Screening of crystals of space group Cmme for a given mean nearest-neighbour distance

Among 13 crystals of space group Cmme, we searched for one with a mean nearest-neighbour distance of 2.423 Å to within 0.030 Å. Each candidate was calculated in turn with PBEsol as implemented in VASP. Each candidate is listed below with its known mean atomic mass.

```
candidate  mean atomic mass (u)
AgAuO                     106.9
Li3InSe2                   48.9
Cd3BiAs                   124.2
Mg3SbAs                    53.9
Li3AuSe2                   62.6
ZrMoSi4                    49.9
NaLi3Se2                   33.6
HfMoSi4                    64.5
TaWMo4                    124.8
NbMo                       94.4
Li3InO2                    27.9
Li3InS2                    33.3
HfCoRuSi2                  78.9
```

For crystals of space group Cmme, earlier results indicate that the mean nearest-neighbour distance is mostly larger where the mean atomic mass is higher. The choice of candidates follows this trend. The first calculation, for Li3InSe2, gave 2.481 Å. The value was too high. The next candidate, NaLi3Se2, has a lower mean atomic mass of 33.6 u, and it gave 2.430 Å. It is therefore the crystal that was looked for. The search required two runs.